At which pressure does the density of Ba (bcc) reach 5.6 g/cm³, within 0.1 g/cm³? We answer this with PBEsol calculations in CP2K. The choice of settings is limited to 0, 1.5, 3, 4.5 and 6 GPa.

At 0 GPa, the first calculation yields 3.8 g/cm³. It is known that pressure raises the density. The value so far is too low, so the next run uses 1.5 GPa, with a result of 4.4 g/cm³. From the last two runs, a linear estimate gives roughly 4.5 GPa. The nearest setting is 4.5 GPa, with a result of 5.3 g/cm³. Fitting a straight line to the last two results puts the target near 5.5 GPa. The run at 6 GPa, the nearest setting, gives 5.6 g/cm³. The result lies within the tolerance, and the target of 5.6 g/cm³ is met after four runs.